**Locating, among crystals that contain calcium, a crystal of given band gap**

Among 10 crystals that contain calcium, I looked for one with a band gap of 1.73 eV within 0.20 eV, calculating the band gap with r2SCAN in the unnamed plane-wave code for one candidate at a time.

The following table gives the previously calculated formation energy for each candidate.

```
candidate    structure  formation energy (eV/atom)
RbCa2Nb3O10     P4/mmm                       −3.01
Ca2InN            Cmcm                       −0.84
Ca3Mg3N4            C2                       −0.82
CaInAsSe           R3m                       −1.09
Ca6SiSnN2        Fm-3m                       −0.85
SrCaZrTiO6     P-42_1m                       −3.49
Ca2CdO3          P-3m1                       −2.58
SrCaTi2O6           R3                       −3.37
BaCaZr2O6       P4/mmm                       −3.50
Ba2SrCa15         C2/m                        0.02
```

Earlier results for crystals that contain calcium show that those with a higher formation energy mostly have a smaller band gap. I used this trend to guide the choice of candidates. The search opened with Ba2SrCa15, which yielded 0.00 eV. This is too low, so I turned to a crystal with a lower formation energy: CaInAsSe, whose formation energy is −1.09 eV/atom. It gave 0.73 eV. Drawing a straight line through the two most recent points, I expect the target at a formation energy of roughly −2.61 eV/atom. I therefore calculated Ca2CdO3, whose formation energy of −2.58 eV/atom is the closest left, and obtained 3.01 eV. After three runs, the search ends without a match. The results so far, together with the rule that guided the search, place the wanted crystal at a formation energy between −2.58 eV/atom and −1.09 eV/atom, yet none of the untried candidates falls in that interval. The closest value I obtained was 0.73 eV, for CaInAsSe.